## Dependence of the transverse strain of Si5GeN8 (Pm) on strain along [010] under uniaxial stress

For Si5GeN8 (Pm), the aim is a transverse strain of 0.57 % within 0.05 %, reached by varying the strain along [010] under uniaxial stress. The runs use PBE in VASP. Calculations are available only at the settings -3, -1.5, +1.5 and +3 %.

The search begins at +1.5 %, where the result is -0.27 %. The value obtained so far is too low. Since a crystal that is stretched in one direction usually shrinks across it, the next run uses -1.5 %, which gives 0.27 %. By a linear estimate through the last two points, the target lies at about -3.2 %. The next run therefore uses -3 % and gives 0.54 %. This value lies within the tolerance of the target, so the search stops here.